Among 10 crystals of two elements, a crystal with a refractive index of 2.9, within 0.1, is sought. Calculations with PBEsol in Quantum ESPRESSO are carried out for one candidate after another.

Earlier calculations provide the minimum direct gap of every candidate. The values are shown below.

| candidate | structure | minimum direct gap (eV) |
|---|---|---|
| GeC5 | P3m1 | 2.492 |
| RbI | rock salt | 3.793 |
| ScF3 | ReO3 type | 6.792 |
| SrO | rock salt | 3.270 |
| GeC | P3m1 | 3.152 |
| RbI | CsCl type | 3.670 |
| PbBr2 | Pnma | 3.167 |
| MgF2 | P3_121 | 6.587 |
| TiO2 | P4_2/mnm | 1.863 |
| Ga2O3 | R-3c | 2.954 |

The choice was guided by earlier results for crystals of two elements, in which the refractive index is mostly lower where the minimum direct gap is larger.

First, Ga2O3 is calculated, giving a refractive index of 2.1. Since the value is too low, a candidate with a smaller minimum direct gap is chosen. TiO2 (1.863 eV) gives 2.8. The target 2.9 is thereby met, so this crystal was taken as the one looked for.